Target film height of CaCl2 (single layer): scan over strain along the line at right angles to a shortest lattice vector under uniaxial stress

Calculations with PBEsol in GPAW were run for CaCl2 (single layer) to find the strain along the line at right angles to a shortest lattice vector under uniaxial stress giving a film height of 2.774 Å, within 0.005 Å. Calculations were possible only at -3, -1.5, 0, +1.5 and +3 %, so the search was restricted to these settings.

At 0 %, the first calculation gave 2.802 Å. This came out too high, but one run alone did not show the direction, so a second run followed at -3 %, giving 2.851 Å. From the last two runs, a linear estimate placed the target near +1.7 %. We used the closest available setting, +1.5 %, and obtained 2.777 Å. That result was close enough to 2.774 Å, so the search stopped after three runs.